We search for the biaxial strain in the (111) plane that brings the in-plane stress of ZnNi2O4 (spinel) to −2.64 GPa within 0.60 GPa, using PBEsol in VASP 6.6.1. Runs are available at -2, -1, +1 and +2 % and at no other setting.

The search begins at −2 %, which gives −6.10 GPa.

It is known that more stretching needs more tensile stress. As the present result is too low, the search continues with +1 % and finds 3.04 GPa.

A straight line through the two latest points meets the target near −0.9 %. At −1 %, the closest available setting, we obtain −3.05 GPa.

With this the search reaches −2.64 GPa within the tolerance and stops.